A search of point defects in crystals that contain oxygen for a given defect formation energy

The target is a defect formation energy of 2.81 eV, within 0.50 eV. The candidates are 11 point defects in crystals that contain oxygen. They are calculated one after the other with PBEsol in VASP. For each candidate, the outward shift of the neighbours is known from earlier calculations. The table shows these values.

```json
[
  {"candidate": "ReWO6", "crystal structure": "P4/mmm", "defect": "W vacancy, cell of 31 atoms", "mean outward shift of neighbours (Å)": 0.1},
  {"candidate": "Mg6ZnO7", "crystal structure": "C2/m", "defect": "Zn-on-Mg antisite (site 2 of 3), cell of 42 atoms", "mean outward shift of neighbours (Å)": 0.0},
  {"candidate": "KAlSiO4", "crystal structure": "P6_3", "defect": "Al vacancy, cell of 41 atoms", "mean outward shift of neighbours (Å)": 0.3},
  {"candidate": "Ba2CuHgO4", "crystal structure": "P4/mmm", "defect": "O vacancy (6-fold site), cell of 31 atoms", "mean outward shift of neighbours (Å)": 0.0},
  {"candidate": "AlGa2InO6", "crystal structure": "R3", "defect": "Ga vacancy (site 2 of 2), cell of 39 atoms", "mean outward shift of neighbours (Å)": 0.2},
  {"candidate": "ZrHf2TiO8", "crystal structure": "Cmmm", "defect": "Hf vacancy, cell of 23 atoms", "mean outward shift of neighbours (Å)": 0.3},
  {"candidate": "Zr3GeO8", "crystal structure": "I-42m", "defect": "Zr vacancy (4-fold site), cell of 23 atoms", "mean outward shift of neighbours (Å)": 0.1},
  {"candidate": "MgSiO3", "crystal structure": "Pnma", "defect": "Si-on-Mg antisite, cell of 40 atoms", "mean outward shift of neighbours (Å)": 0.1},
  {"candidate": "Hf2NbVO8", "crystal structure": "Cmm2", "defect": "O vacancy (site 2 of 4), cell of 23 atoms", "mean outward shift of neighbours (Å)": 0.1},
  {"candidate": "HfSn3O8", "crystal structure": "Cmmm", "defect": "Sn vacancy (site 2 of 2), cell of 23 atoms", "mean outward shift of neighbours (Å)": 0.1},
  {"candidate": "Al3InO6", "crystal structure": "R3", "defect": "O vacancy (4-fold site), cell of 39 atoms", "mean outward shift of neighbours (Å)": -0.1}
]
```

Among point defects in crystals that contain oxygen, those with a larger outward shift of the neighbours mostly have a higher defect formation energy. We use this trend to choose the next candidate.

1. We start with the Si-on-Mg antisite in MgSiO3, which gives 5.73 eV.
2. Above target. We move to a smaller outward shift of the neighbours and calculate the Zn-on-Mg antisite in Mg6ZnO7, at 0.0 Å. This gives 2.83 eV.

This crystal is the one we were looking for. The search ends after two runs.